# Finding a target c-axis lattice thermal conductivity at 300 K among crystals that contain mercury

We search 10 crystals that contain mercury for one whose c-axis lattice thermal conductivity at 300 K equals 0.8 W/(m K) within 0.1 W/(m K). Each candidate in turn gets a calculation with PET-MAD-S 1.6 in UPET 0.3.1. The known mean atomic mass of all candidates appears in the following table.

```
candidate          mean atomic mass (u)
ZnHgS2 (P3m1)                     82.52
CaHgF4 (P4/mmm)                   52.78
Al2HgTe4 (I-4)                   109.28
MgHgSe2 (P-4m2)                   95.71
HgAl2Se4 (I-4)                    81.49
MgHg4Te5 (I-4m2)                 146.47
CaHgF4 (P4/nmm)                   52.78
Cd2HgS3 (I-4m2)                   86.93
ZnHgSeS (R3m)                     94.25
Cu2HgSnS4 (I-42m)                 71.83
```

Among crystals that contain mercury, a higher mean atomic mass mostly goes with a lower c-axis lattice thermal conductivity at 300 K, as earlier results show. The search uses this to choose its candidates.

The search starts with CaHgF4 (P4/nmm), whose c-axis lattice thermal conductivity at 300 K comes out as 1.6 W/(m K). This is too high, so the next candidate has a higher mean atomic mass: ZnHgSeS, with 94.25 u. It gives 1.1 W/(m K). From a straight line through the last two results, the target corresponds to a mean atomic mass of about 119.13 u. Of the crystals left, Al2HgTe4 (109.28 u) fits best and returns 1.9 W/(m K). With Al2HgTe4, the result departs from the target despite the rule of thumb, so the mean atomic mass alone does not settle it. Since the value is too high, we choose MgHg4Te5, with a higher mean atomic mass of 146.47 u. The calculation gives 0.9 W/(m K). That matches the target of 0.8 W/(m K), and the search stops after four runs.